**Finding the strain along [001] under uniaxial stress that gives PdPtTe2 (Pmmm) the wanted Fermi velocity**

This section looks for the strain along [001] under uniaxial stress that brings the Fermi velocity of PdPtTe2 (Pmmm) to 4.636 ×10⁵ m/s within 0.050 ×10⁵ m/s. Each run is a PBE calculation in FLEUR. Structure relaxation was done beforehand, using PBEsol. Runs can only be done at the following settings: -1.5, 0, +1.5 and +3 %.

At 0 %, our first calculation gives 5.265 ×10⁵ m/s. We are above the target and do not yet know which way to go, so we also run at +1.5 %. That gives 4.656 ×10⁵ m/s. This is within the tolerance of the target, so the search stops here.